This study identifies, by calculation, the pressure required for the band gap of AlB3N4 (Imm2) to equal 2.062 eV within 0.010 eV. All runs use PBE+D3(BJ) as implemented in Quantum ESPRESSO. No settings other than 0, 0.5, 1, 1.5 and 2 GPa were included in the calculations.

The first calculation, at 0 GPa, gives 2.279 eV.

With the extreme setting yielding an excessive value in the first run, the remaining candidates all lie on a single side. The subsequent calculation at 1 GPa returns 2.134 eV.

From a linear estimate through the last two points, the target should lie at roughly 1.50 GPa. At 1.5 GPa, the closest available setting, we obtain 2.066 eV.

The target is reproduced within the tolerance, and the search terminates at this point.

All calculations are summarised in the following table, in chronological order.

| pressure (GPa) | band gap (eV) |
|---|---|
| 0 | 2.279 |
| 1 | 2.134 |
| 1.5 | 2.066 |